Among 14 crystals that contain gallium, a crystal with an effective hole mass of 0.54 mₑ ± 0.05 mₑ is sought. Candidates are calculated one after another using GPAW at the LDA level. All structures were relaxed beforehand with PBEsol, and these geometries were kept for the present calculations. Earlier calculations provide the minimum direct gap for every candidate, as shown below.

```
candidate	minimum direct gap (eV)
Ga4As3P (Pc)	0.6
Ga2HgSe2 (C2/m)	0.9
AlGa2BN4 (Pm)	3.1
Ga4InN5 (I-4)	1.3
LiGaO2 (I4_1/amd)	3.7
Ga2O3 (R-3c)	2.9
AlGaIn2O6 (Cm)	1.5
GaAlP2 (P-4m2)	1.5
GaAlP2 (R3m)	1.8
AlGa5N6 (Cm)	2.2
AlGa2In3P6 (C2)	1.1
Ga4InP5 (I-4)	1.4
AlGa2In3P6 (C222)	1.1
AlGa2N3 (R3)	2.7
```

For crystals that contain gallium, earlier results indicate that the effective hole mass is mostly larger where the minimum direct gap is larger. The candidates are chosen on this basis.

Starting with GaAlP2 (R3m), a value of 0.26 mₑ was obtained.

Being below the target, the result points to a larger minimum direct gap. For AlGa5N6 (minimum direct gap 2.2 eV), the calculation gave 0.42 mₑ.

Joining the last two results by a straight line, the target corresponds to a minimum direct gap of approximately 2.5 eV. The calculation for AlGa2N3, the nearest remaining candidate at 2.7 eV, gave 0.53 mₑ.

With this result inside the tolerance, the search among the crystals was concluded after three runs.